Question: which of 12 crystals of four elements has an effective hole mass of 0.859 mₑ, within 0.100 mₑ? We calculate the effective hole mass with PBE in VASP 6.6.1, one candidate at a time.

The table lists the minimum direct gap of every candidate, taken from earlier calculations.

```
candidate,minimum direct gap (eV)
Sn2Pb4P2O13 (Imm2),1.461
Zn4CdSe4S (Imm2),1.089
MgZnSi4O10 (Amm2),4.281
VCu3Se2S2 (Cmm2),1.216
ScInSi2O7 (C2),3.477
LiTa2AgO6 (Cmmm),1.650
Ca4TeCI2 (C2/m),1.016
Li2ZnSnSe4 (I-4),1.484
Ba2NaLiSb2 (P-62m),0.719
Sr2YInTe5 (Cmc2_1),0.850
MgTi2GeO6 (R3),2.063
NaLiTa2Se6 (R3),0.723
```

Earlier results for crystals of four elements show that those with a larger minimum direct gap mostly have a larger effective hole mass. That guides the choice here.

1. We start with Zn4CdSe4S, which gives 0.232 mₑ.
2. Too low, so we go to a larger minimum direct gap: Li2ZnSnSe4 (1.484 eV), which gives 0.430 mₑ.
3. A straight line through the last two results puts the target at a minimum direct gap of about 2.340 eV. Of the candidates left, MgTi2GeO6 comes nearest, at 2.063 eV, and gives 6.379 mₑ.
4. Too high. So next a crystal with a smaller minimum direct gap: LiTa2AgO6, whose minimum direct gap is 1.650 eV. It gives 0.905 mₑ.

So this is the crystal we were looking for.